**Adjusting biaxial strain in its plane to reach a chosen mean nearest-neighbour distance in TaWTe4 (single layer)**

Goal: a mean nearest-neighbour distance of 2.713 Å (tolerance 0.001 Å) for TaWTe4 (single layer), by adjusting the biaxial strain in its plane. Method: MS2 in GPAW. Only the settings -2, -1, 0, +1 and +2 % are open to me for calculations.

Starting point: 0 %, result 2.721 Å. The last value was too high. Because stretching a crystal usually moves its atoms apart, I chose −1 % for the next run, and it gave 2.717 Å. The linear estimate from the two latest runs is −2.0 %. Taking the nearest setting, −2 %, I obtained 2.713 Å. The result lies within the tolerance of the target, so no further runs are needed.

Below I list the complete set of runs described so far, ordered as they were made.

```
strain (%),mean nearest-neighbour distance (Å)
0,2.721
-1,2.717
-2,2.713
```